### Which strain along [001] under uniaxial stress gives the wanted volume per atom for WSi2 (I4/mmm)

This search looks for the strain along [001] under uniaxial stress that gives WSi2 (I4/mmm) a volume per atom of 13.2 Å³. The tolerance is 0.1 Å³. Each run uses PBEsol in the unnamed code. The search is limited to -1.5, 0, +1.5 and +3 %. Runs cannot be made at any other setting.

The search starts at 0 %. The result is 13.4 Å³. The value so far is too high. It is known that stretching a crystal usually gives it more volume. The next setting is therefore −1.5 %. It gives 13.2 Å³. This is within the tolerance. The search ends.